**Strain along [100] under uniaxial stress as a means of setting the uniaxial stress of Co4CuRu (C2/m)**

We seek the strain along [100] under uniaxial stress at which the uniaxial stress of Co4CuRu (C2/m) equals −5.8 GPa to within 0.8 GPa. The calculations use PBE as implemented in VASP. Runs are limited to -2.4, -1.2, +1.2 and +2.4 %, and no intermediate settings are available.

The initial calculation at −2.4 % yields −8.0 GPa.

Physically, more stretching needs more tensile stress. As the value so far is too low, the next run was made with −1.2 %, which yields −3.8 GPa.

None of the available settings gives a result within the tolerance of the target value. The target, −5.8 GPa, lies between the results for −2.4 % and −1.2 %, which are adjacent settings. The closest result is −3.8 GPa, for −1.2 %, and a straight line between the two results meets the target at about −1.8 %.